I look for the biaxial strain in the (001) plane at which the maximum atomic spin moment of Fe3NiPt (P4mm) comes to 2.806 μB, within 0.005 μB, using PBEsol in VASP 6.6.1. My calculations cover -1.6, -0.8, 0, +0.8 and +1.6 % and nothing else.

My first run is at 0 % and yields 2.819 μB.

Too high so far. Since a single run does not fix the direction, I run at -0.8 % as well and get 2.795 μB. Between -0.8 % and 0 % there is no further setting to try, and the target of 2.806 μB lies between their results. Neither result is within the tolerance, so I report the closer one, -0.8 %, with 2.795 μB. Linear interpolation suggests the target would be reached at about -0.43 %.